Calculations with PET-OMat-S in UPET 0.3.1 were used to find at which strain along [100] under uniaxial stress the density of NbMnP (Pnma) came to 7.490 g/cm³, within 0.004 g/cm³. No runs were possible at settings other than -1, -0.5, 0, +0.5 and +1 %.

A first run was made at +1 %, giving 7.470 g/cm³. At this point the result was too low. It is known that stretching a crystal usually lowers its density, so the search moved to 0 %. This gave 7.501 g/cm³. From the last two runs, a linear estimate placed the target near +0.35 %. The closest setting that could be used was +0.5 %, where the value was 7.491 g/cm³. Since this lay within the tolerance, the search was complete.